The target is a net spin moment per atom of 2.80 μB, with a tolerance of 0.03 μB, among 10 crystals of space group R-3c that contain oxygen. Each candidate is calculated in turn with PBE in the unnamed plane-wave code.

Earlier calculations give the mean nearest-neighbour distance for every candidate, as listed here.

```
candidate,mean nearest-neighbour distance (Å)
YMnO3,2.040
LaMnO3,2.088
Gd2O3,2.287
V2O3,1.971
FeCO3,1.468
VBO3,1.518
LaCoO3,2.046
CoCO3,1.461
LaFeO3,2.067
Ni2O3,1.930
```

Earlier results for crystals of space group R-3c that contain oxygen show that those with a larger mean nearest-neighbour distance mostly have a larger net spin moment per atom. This guides the choice of candidates. The first candidate is FeCO3, and its net spin moment per atom comes out as 0.80 μB. Since the value is below the target, a candidate with a larger mean nearest-neighbour distance is chosen: Gd2O3, at 2.287 Å. Its result is 2.80 μB. Here the search is complete. This is the crystal that matches 2.80 μB.